To find a crystal among 11 crystals of space group R3m whose longitudinal speed of sound equals 3.6 km/s within 0.2 km/s, we calculated the longitudinal speed of sound candidate by candidate using MACE-MPA-0 in MACE 0.3.16.

Values of the volume per atom for all candidates are available from earlier calculations and are listed below.

| candidate | volume per atom (Å³) |
|---|---|
| SrCaRh3O8 | 13.701 |
| NbSi6C7 | 11.139 |
| WSiC2 | 11.499 |
| CuAgIBr | 29.604 |
| Y2Sc2AlN5 | 12.193 |
| Ge2Sn5Pb3 | 35.182 |
| AlAgSeS | 24.190 |
| GaInAs2 | 26.828 |
| Ga3In2Sb5 | 32.307 |
| Co2Ni2RuSi10 | 13.537 |
| Al4Ga3As3P4 | 21.870 |

The choice of candidates was guided by earlier results for crystals of space group R3m, in which a larger volume per atom mostly goes together with a lower longitudinal speed of sound.

The search started with Al4Ga3As3P4, whose longitudinal speed of sound comes out as 6.2 km/s. This is above the target, so we turned to a crystal with a larger volume per atom, namely Ga3In2Sb5 (32.307 Å³), which gives 3.7 km/s. This crystal is therefore the one sought, and the search ended after two runs.